### Finding the biaxial strain in the (0001) plane that gives LuScO3 (P3m1) a chosen volume per atom

Target: a volume per atom of 12.14 Å³ for LuScO3 (P3m1), within 0.02 Å³. The setting to vary is the biaxial strain in the (0001) plane. All runs use PBE in VASP 6.6.1. Settings are fixed in advance. They are 0, +1.2, +2.4 and +3.6 %, and runs are possible at these only.

The search starts at 0 %. The result is 12.02 Å³.
The value so far is too low. It is known that stretching a crystal usually gives it more volume. The next setting is therefore +1.2 %. It gives 12.14 Å³.
This is within the tolerance. The search ends.